## Finding the share of Zr replaced by Ti that sets the transverse speed of sound of ZrC (rock salt)

At which share of Zr replaced by Ti does the transverse speed of sound of ZrC (rock salt) reach 4.79 km/s, within 0.05 km/s? PET-OMAD-S calculations in UPET are used to find out. Runs are available only at 0, 25, 50, 75 and 100 %.

Run 1 at 0 %: 4.58 km/s. A run at one limit of the range gave a value that is too low. The search can only move inward from there. Next comes 50 %, with a result of 4.94 km/s. A linear estimate from the last two runs puts the target near 29 %. The closest setting available is 25 %, and it yields 4.79 km/s. This meets the target of 4.79 km/s within the allowed deviation. No further runs are needed.